Search for a target bulk modulus among crystals of two elements

Which of 13 crystals of two elements has a bulk modulus of 190.8 GPa, within 6.0 GPa? To answer this, the bulk modulus is calculated for one candidate at a time with MEAM in LAMMPS 22 Jul 2025.

Values of the mean nearest-neighbour distance, taken from earlier calculations, are shown for every candidate in the table.

```
candidate	structure	mean nearest-neighbour distance (Å)
MgAl7	P-6m2	2.853
Mg5Al3	Amm2	2.991
TiNi3	Cu3Au type	2.569
MnNi4	I4/mmm	2.493
NiCu6	C2/m	2.531
CoNi2	CdI2 type	2.490
CoCu	P4/mmm	2.534
TiN	rock salt	2.119
Co5Ni	P2/m	2.494
Ni5Pt	C2/m	2.504
Co2Cu	CdI2 type	2.495
Cu6Pt	C2/m	2.550
CoNi6	C2/m	2.489
```

Previous results show a trend within crystals of two elements: a larger mean nearest-neighbour distance mostly goes with a lower bulk modulus. The search uses this to choose.

The first candidate is Mg5Al3, with a calculated bulk modulus of 46.7 GPa. A smaller mean nearest-neighbour distance is needed after this low result, and NiCu6, at 2.531 Å, is calculated next, giving 148.5 GPa. Because the last result is too low, CoNi6 is chosen next for its smaller mean nearest-neighbour distance, 2.489 Å. It yields 195.8 GPa. In total three runs were needed to find the crystal that was looked for.